This search targets a density of 7.76 g/cm³ (within 0.10 g/cm³) among 12 crystals that contain tellurium. I calculate candidates one by one with MACE-MPA-0+D3(BJ) in MACE.

The mean atomic mass is already known for every candidate and is listed below.

```
candidate    structure  mean atomic mass (u)
Mg4Te3Se          P3m1                 69.87
Zn4TeS3          P-43m                 60.66
Zn3HgTe2S2          Cm                 89.51
Zn3Cd2HgTe6       P3m1                115.60
AlCd2CuTe4       I-42m                103.22
Bi2Te2Se          R-3m                150.43
InSb3Te3Se3         Cm                109.98
Mo2TeS3          P-3m1                 69.28
As4TeSe4O           Cm                 75.92
LaCuTeO         P4/nmm                 86.51
CdHg2Te3          P3m1                149.40
Zn3Te2S         Cmc2_1                 80.57
```

Earlier results for crystals that contain tellurium show that those with a higher mean atomic mass mostly have a higher density. I use this trend to guide the choice of the next candidate. A first calculation for Zn3Te2S yields 5.34 g/cm³. Too low. A crystal with a higher mean atomic mass comes next, namely Bi2Te2Se at 150.43 u, which gives 7.79 g/cm³. This crystal matches the target of 7.76 g/cm³ within the tolerance, so it is the one I was looking for. The search took two runs.